# Search over biaxial strain in the (001) plane for a prescribed maximum atomic spin moment of CaZrMn2Co2 (Imm2)

This section describes a search for the biaxial strain in the (001) plane that brings the maximum atomic spin moment of CaZrMn2Co2 (Imm2) to 2.19 μB, within 0.01 μB. All runs use PBEsol in Quantum ESPRESSO 7.5. The set of admissible settings is restricted to -1, 0, +1 and +2 %.

The first run, at +1 %, gives 2.12 μB. Being below the target, this result calls for a second run to show the direction of change. At 0 %, the value is 2.05 μB. A linear estimate based on the last two results places the target near +2.0 %. The run is made at the closest available setting, +2 %, and yields 2.19 μB. This is sufficiently close to 2.19 μB, and the search concludes at this point.

For reference, all runs described above are summarised below in chronological order.

| strain (%) | max. spin moment of an atom (μB) |
|---|---|
| 1 | 2.12 |
| 0 | 2.05 |
| 2 | 2.19 |